## Which of the crystals of space group I4/mmm has the wanted band gap?

Using r2SCAN in VASP, I calculate the band gap of one candidate at a time until one of 10 crystals of space group I4/mmm reaches 2.130 eV, within 0.100 eV. For the structures themselves I relied on a prior relaxation with PBE.

For every candidate I already know the mean atomic mass, as the following table shows.

| candidate | mean atomic mass (u) |
|---|---|
| Zn2SiO4 | 32 |
| Mg3Zn2O5 | 28 |
| Pt5B | 164 |
| CaN2 | 23 |
| Mg4ZnO5 | 24 |
| CoNi2Cu2 | 61 |
| Re2MoO9 | 51 |
| LaIr2Si2 | 116 |
| Ba2SrCaTi4O12 | 39 |
| Sc2AlN3 | 26 |

Within crystals of space group I4/mmm, the earlier data show that a higher mean atomic mass usually means a smaller band gap. This guides which crystal I look at next.

The first candidate is LaIr2Si2. Its band gap comes out as 0.000 eV. The value falls short of the target, so I move to Zn2SiO4, whose mean atomic mass of 32 u is lower. The calculation gives 2.065 eV. That matches the target of 2.130 eV, and I stop after two runs.